### Matching a chosen maximum zone-centre phonon frequency without LO shift within crystals of space group P4/mmm that contain bismuth

Runs with PET-OMat-S in UPET 0.3.1 are made on 13 crystals of space group P4/mmm that contain bismuth, one candidate at a time, to find one with a maximum zone-centre phonon frequency without LO shift of 150 cm⁻¹ to within 30 cm⁻¹. Values of mean nearest-neighbour distance already calculated for the candidates:

| candidate | mean nearest-neighbour distance (Å) |
|---|---|
| TiAlBi2O6 | 2.07 |
| ScTi2BiO6 | 2.11 |
| NaBiTe2 | 3.12 |
| LiGe2BiO6 | 2.03 |
| ScRu2BiO6 | 2.10 |
| BaPd2Bi2 | 2.99 |
| YBi2O4F | 2.38 |
| GaPb2BiO6 | 2.17 |
| K2TaBiO6 | 2.21 |
| La2TiBiO6 | 2.19 |
| K3VBi2O9 | 2.20 |
| NaBiSe2 | 2.90 |
| BiSb | 3.20 |

As a guide: in earlier results for crystals of space group P4/mmm that contain bismuth, a larger mean nearest-neighbour distance usually came with a lower maximum zone-centre phonon frequency without LO shift. A first run on YBi2O4F returns a maximum zone-centre phonon frequency without LO shift of 541 cm⁻¹. As the result is above the target, the next candidate should have a larger mean nearest-neighbour distance. BaPd2Bi2, at 2.99 Å, comes out at 153 cm⁻¹. This is the crystal we were looking for, so the search stops here.